Locating the pressure that yields a desired change in volume per atom for Cs2TeI6 (Fm-3m)

Using GPAW with r2SCAN, we search for the pressure that brings the change in volume per atom of Cs2TeI6 (Fm-3m) to -11.556 % within 0.400 %. Only the settings 0.5, 1, 1.5 and 2 GPa are admissible for the calculations.

At 1.5 GPa, the initial calculation yields -9.535 %. Too high, but a single point leaves the direction open, so a second run follows at 1 GPa. It yields -7.094 %. A linear estimate from the last two points places the target near 1.91 GPa. We run the closest setting, 2 GPa, and obtain -11.604 %. The search is complete after three runs, since this value matches the target within the tolerance.

The complete sequence of runs is given in the table below.

<table>
<tr><th>pressure (GPa)</th><th>change in volume (%)</th></tr>
<tr><td>1.5</td><td>-9.535</td></tr>
<tr><td>1</td><td>-7.094</td></tr>
<tr><td>2</td><td>-11.604</td></tr>
</table>